# Reaching a set mean nearest-neighbour distance in SrGaGeH (P3m1) by adjusting the biaxial strain in the (0001) plane

For SrGaGeH (P3m1), the biaxial strain in the (0001) plane is varied until the mean nearest-neighbour distance reaches 2.104 Å within 0.001 Å. Each run is an LDA calculation in SIESTA. The data set covers 0, +0.5, +1 and +1.5 % and no intermediate settings.

Starting at 0 % gives a value of 2.099 Å. So far the result is too low, and stretching a crystal usually moves its atoms apart. This points to +0.5 % as the next setting. It gives 2.104 Å. With the target of 2.104 Å met within the tolerance, the search ends.